**Screening crystals of space group P-4m2 for a target density**

Among 11 crystals of space group P-4m2, one with a density of 8.60 g/cm³, within 0.20 g/cm³, is sought. Calculations with PBEsol in VASP 6.6.1 are run one candidate at a time.

All candidates have a known mean atomic mass. The table gives these values.

| candidate | mean atomic mass (u) |
|---|---|
| Mn2NiCuBiSb | 93.8 |
| Mn3FeNi3Pt | 74.0 |
| AlBSb2 | 70.3 |
| Gd2MnFeSi2 | 80.2 |
| ZrSiGe2 | 66.1 |
| ZnSiP2 | 38.9 |
| TlCuTe2 | 130.8 |
| Si5Ge3 | 44.8 |
| Zn3CdSe4 | 78.1 |
| InBP2 | 46.9 |
| GePbC2 | 76.0 |

Earlier results for crystals of space group P-4m2 show a trend. Those with a higher mean atomic mass mostly have a higher density. We use this to guide the choice.

The first candidate is AlBSb2. Its density comes out at 5.00 g/cm³.

The result is below the target. The next choice is Mn2NiCuBiSb, with a higher mean atomic mass of 93.8 u. It gives 8.69 g/cm³.

The value fits the target within the tolerance. The search ends after two runs.